I wanted to know at which strain along [0001] under uniaxial stress the minimum optical phonon frequency of Al2AsP (R3m) reaches 89.7 cm⁻¹, within 0.5 cm⁻¹. I answered this with calculations using PBEsol in VASP. The answer has to come from runs at -3, -1.5, 0, +1.5 and +3 %, as I cannot run at any other setting.

I started at 0 %, which gives 85.2 cm⁻¹. Too low, but from one run alone I could not tell which way to move. A second run at +3 % gives 89.9 cm⁻¹. I accepted this value, since it lies within the tolerance, and made no further runs. An interpolation between the runs gives about +2.87 % for exactly 89.7 cm⁻¹.